Finding the strain along [0001] under uniaxial stress that gives In2SbP (P3m1) a target volume per atom

This section finds the strain along [0001] under uniaxial stress that gives In2SbP (P3m1) a volume per atom of 31.702 Å³. The tolerance is 0.010 Å³. SevenNet-l3i5 calculations in SevenNet are used. Calculations can be done at 0, +0.5, +1 and +1.5 % only.

At 0 %, the first run gives 31.639 Å³. The current result is too low. It is known that stretching a crystal usually gives it more volume. This points to +1 %, which gives 31.780 Å³. A straight line through the last two runs reaches the target at about +0.45 %. The nearest available setting is +0.5 %. It gives 31.709 Å³. The target is met within the tolerance, and the search is complete.

Table of all runs, in the order carried out:

| strain (%) | volume per atom (Å³) |
|---|---|
| 0 | 31.639 |
| 1 | 31.780 |
| 0.5 | 31.709 |